# Which of the crystals that contain selenium has the desired band gap

Among 15 crystals that contain selenium, the task is to identify a crystal whose band gap equals 1.940 eV within 0.100 eV. Each candidate in turn is calculated with PBEsol in GPAW. The geometries were taken from an earlier relaxation with r2SCAN.

The table below lists the candidates together with their mean atomic mass, which is already known.

| candidate | mean atomic mass (u) |
|---|---|
| Hg4SeS3 (Pmm2) | 122.19 |
| K2Na2H4SeS3 (Cm) | 25.28 |
| K2SeBr6 (Fm-3m) | 70.73 |
| Mg4TeSe3 (P-43m) | 57.72 |
| MgAu2SiSe3S (Cm) | 89.41 |
| Bi2SeO2 (I4/mmm) | 105.79 |
| MgCd2Se3 (Cc) | 81.01 |
| Mg5PbTe2Se4 (Cm) | 74.98 |
| In8Te6SeS (Cmm2) | 112.20 |
| MnSe (zinc blende) | 66.95 |
| ZnSe (rock salt) | 72.18 |
| K2Sn2Se5 (C2/c) | 78.94 |
| Ge6Te3Se2S (C2/m) | 84.05 |
| Li2YSbSe4 (P2/m) | 67.55 |
| Li3TaSe3S (R3m) | 58.84 |

The choice was guided by a trend seen in earlier results for crystals that contain selenium, namely that a higher mean atomic mass mostly comes with a smaller band gap. For In8Te6SeS, the first candidate, the band gap is 0.000 eV. This is too low, so a crystal with a lower mean atomic mass is tried next: MnSe, whose mean atomic mass is 66.95 u. It gives 0.000 eV. As this is below the target, the next candidate is K2Na2H4SeS3, whose mean atomic mass of 25.28 u is lower. Its calculation yields 2.739 eV. As this is above the target, the next candidate is Mg4TeSe3, whose mean atomic mass of 57.72 u is higher. Its calculation yields 1.979 eV. This value meets the target within the tolerance, so this crystal is the one being looked for.